**The maximum atomic spin moment of CrInFeCu (P4mm) as a function of pressure**

We ask at which pressure the maximum atomic spin moment of CrInFeCu (P4mm) reaches 2.893 μB, within 0.010 μB. PBE calculations in SIESTA answer this. All geometries had been optimized with PBEsol before this work. Calculations are available only at 0, 2, 4 and 8 GPa.

The search begins at 0 GPa, with a result of 3.032 μB. The search began at an end of the available settings. That result exceeds the target. The next candidate is 4 GPa, on the only side left. It yields 2.887 μB.

This is within the tolerance of the target, so the search stops. An interpolation between the runs places exactly 2.893 μB at about 3.83 GPa.